Here the biaxial strain in the (001) plane is varied until the volume per atom of InB3N4 (P-43m) lies within 0.01 Å³ of 8.28 Å³. Every run uses MACE-MPA-0 and the program MACE 0.3.16. The calculations can be carried out only at the following settings: -0.75, 0, +0.75 and +1.5 %.

The opening run is made at 0 %, and it returns 8.14 Å³. Our value is too low at this stage. Since stretching a crystal usually gives it more volume, the next setting to try is +0.75 %, and it gives 8.21 Å³. A straight line through the last two runs reaches the target at about +1.50 %. The nearest available setting is +1.5 %, which gives 8.28 Å³. This lies within the tolerance, so we are finished after three runs.